**A screen of crystals of four elements by mean nearest-neighbour distance**

In this part we want to find which of 15 crystals of four elements has a mean nearest-neighbour distance of 2.3545 Å, within 0.0300 Å. The mean nearest-neighbour distance is calculated for one candidate at a time with PBEsol in the unnamed plane-wave code.

To guide the search, the table shows the known mean atomic mass of each candidate.

\begin{tabular}{lr}
\hline
candidate & mean atomic mass (u) \\
\hline
HfZn3Al2Ga (C2/m) & 71.2 \\
ZrHf2C2N (P-3m1) & 81.0 \\
LiNbMnO4 (P4\_322) & 31.3 \\
La3Ti2RuO9 (P4/mmm) & 50.5 \\
K2Na2I2O (I4/mmm) & 56.3 \\
Ba2ZrPbO6 (P4/mmm) & 66.9 \\
Mg2ZnHg3O6 (C2/m) & 67.6 \\
Ni6Pd2Si3Ge (Pm) & 60.2 \\
Zn2AlAgTe4 (I-42m) & 97.0 \\
Sc2CuAgS4 (I-42m) & 48.7 \\
Zn5CdTe3Se3 (P3m1) & 88.3 \\
Ti2SnPbO6 (P4/mmm) & 51.8 \\
V4InAuSe8 (F-43m) & 82.0 \\
La2SnPbO6 (R-3) & 70.0 \\
FeCoRuGe (P3m1) & 72.1 \\
\hline
\end{tabular}

Earlier results for crystals of four elements show that those with a higher mean atomic mass mostly have a larger mean nearest-neighbour distance. We used this to guide which candidate to try. We started with K2Na2I2O, which gives 2.5835 Å. The value is above the target, so we picked Sc2CuAgS4, which has a lower mean atomic mass (48.7 u). Its result is 2.3490 Å. This matches 2.3545 Å within the tolerance, so the search is over.